**Finding a target band gap among crystals of three elements**

The task is to find which of 10 crystals of three elements has a band gap of 2.948 eV, within 0.080 eV. We calculate the band gap one candidate at a time with HSEsol in VASP. The crystal structures come from an earlier relaxation with HSE06+D3. Below, the table shows the mean atomic mass already available for all candidates.

| candidate | structure | mean atomic mass (u) |
|---|---|---|
| Bi2TeSe2 | R-3m | 140.7 |
| CSO | R3m | 20.0 |
| ZrSeS | P2/m | 67.4 |
| Zr2SeS3 | P-3m1 | 59.6 |
| In2TeSe | P-3m1 | 109.1 |
| Zr2Se3S | P-3m1 | 75.2 |
| Mo4Se7S | R3m | 80.7 |
| InGeTe3 | R-3 | 114.0 |
| MgPSe3 | R-3 | 58.4 |
| ZrHfSe6 | P-1 | 92.9 |

The choice draws on earlier results for crystals of three elements: where the mean atomic mass is higher, the band gap is mostly smaller.

Starting with Mo4Se7S, we obtain 1.431 eV. Too low. The next choice is MgPSe3, with a lower mean atomic mass of 58.4 u, and it returns 3.000 eV. This crystal meets the target of 2.948 eV, so the search ends after two runs.